At which biaxial strain in the (001) plane does the density of NbIrGe (Pnma) come to 12.53 g/cm³, within 0.02 g/cm³? Runs with PBE in VASP were made to find out. No runs were possible between or beyond the listed settings, which were -0.75, 0, +0.75 and +1.5 %.

The first run, at 0 %, gave 12.49 g/cm³. The value so far was too low. Since stretching a crystal usually lowers its density, the next run used -0.75 %, which gave 12.60 g/cm³. Between the neighbouring settings -0.75 % and 0 % the result passed through 12.53 g/cm³, but no available setting came within the tolerance. The closest result, 12.49 g/cm³, came from 0 %. A linear estimate put the crossing at about -0.27 %.